The question here is at which biaxial strain in the (0001) plane the density of HfTa2Nb2C5 (R-3m) reaches 12.084 g/cm³, within 0.030 g/cm³. We answer it with calculations using PET-MAD-S 1.6 in UPET. Keep in mind that runs exist for -4.5, -3, -1.5 and 0 % only.

We start at -1.5 %, which gives 11.636 g/cm³.

The value so far is too low. Since stretching a crystal usually lowers its density, the next run moves to -3 %, which gives 11.839 g/cm³.

Drawing a straight line through the last two results, we expect the target at about -4.8 %. The run at -4.5 %, the nearest setting we can use, gives 12.069 g/cm³.

Since this is within the tolerance, the search is complete.